Finding the biaxial strain in the (010) plane that gives FeCoNiPt (Pmmm) the wanted density

To find the biaxial strain in the (010) plane for which the density of FeCoNiPt (Pmmm) equals 12.51 g/cm³ within 0.02 g/cm³, we run a series of PET-OMat-S calculations in UPET 0.3.1. The choice is restricted to the settings -1.6, -0.8, 0, +0.8 and +1.6 %, since runs are possible at these values only.

We start at −0.8 %, which gives 12.43 g/cm³. It is well established that stretching a crystal usually lowers its density. With the current value too low, the sensible next choice is −1.6 %, and it yields 12.52 g/cm³. This is close enough to the target of 12.51 g/cm³, within the tolerance, and the search ends after two runs. If we interpolate between the runs, the point where the result equals 12.51 g/cm³ lies near −1.511 %.